It is to be determined at which share of In replaced by Ga a density of 6.01 g/cm³ ± 0.03 g/cm³ is obtained for InSe (I4/mcm). PBEsol calculations are run in GPAW for this. No settings other than 0, 25, 50, 87.5 and 100 % are accessible for the runs.

First, 87.5 % is tried. This gives 5.65 g/cm³. This lies below the target. To see which way to go, a second run is made at 50 %, which gives 5.85 g/cm³. About 20 % is obtained as a linear estimate from the last two runs. 25 % is the nearest setting available, and 6.03 g/cm³ is found there. With this, the target of 6.01 g/cm³ is met within the tolerance, and the search is ended.